The aim is to find, among 12 films with (11-20) faces, one with an electron affinity of 4.02 eV, within 0.04 eV. Candidates are calculated one by one with r2SCAN+D3(BJ) in GPAW 26.7.0. The structures used here come from an earlier relaxation with PBE. Candidates and their band gap, from prior calculations:

| candidate | crystal structure | film | band gap (eV) |
|---|---|---|---|
| GaAlN2(11-20) | P3m1 | 7.9 Å | 2.52 |
| Ga2S3(11-20) | R-3c | 9.3 Å | 1.02 |
| Ga4BiSbP2(11-20) | – | 8 Å, Bi at the surface | 1.20 |
| GaInAs2(11-20) | P3m1 | 4.2 Å | 2.03 |
| AlB2AsP2(11-20) | P3m1 | 8.7 Å | 0.75 |
| Ga4SbAsP2(11-20) | – | 8 Å, As at the surface | 1.50 |
| LiGaSe2(11-20) | R3m | 12.2 Å | 1.28 |
| AlGaSbAs(11-20) | P3m1 | 8.5 Å | 1.44 |
| AlH3(11-20) | R-3c | 6.7 Å | 2.80 |
| Cd2AsCl(11-20) | P3m1 | 4.5 Å | 2.10 |
| GaInAsP(11-20) | P3m1 | 6.2 Å | 1.32 |
| Al5Ga5Sb4As6(11-20) | – | 10 Å, Sb at the surface | 0.65 |

Trend from earlier results, limited to films with (11-20) faces: larger band gap, mostly smaller electron affinity. Candidates are picked accordingly.

Run 1 is Ga2S3(11-20). Its electron affinity is 5.62 eV. This is too high, so the next candidate has a larger band gap: AlH3(11-20), with 2.80 eV. It gives 4.04 eV. It matches the target of 4.02 eV. Search complete after two runs.